For PbTiO3 (P4mm), the pressure giving a band gap of 1.54 eV (within 0.01 eV) is determined by a series of WC runs in FLEUR MaX-R8.1. Relaxation of the structures had been carried out beforehand with PBEsol. Calculations are available for 0, 2.5, 5, 7.5 and 10 GPa only.

The search is started at 2.5 GPa, which gives 1.61 eV.

With the value too high and only one run available, the direction is unknown. A second run is therefore made at 7.5 GPa, giving 1.54 eV. The target is thus met within the tolerance after two runs.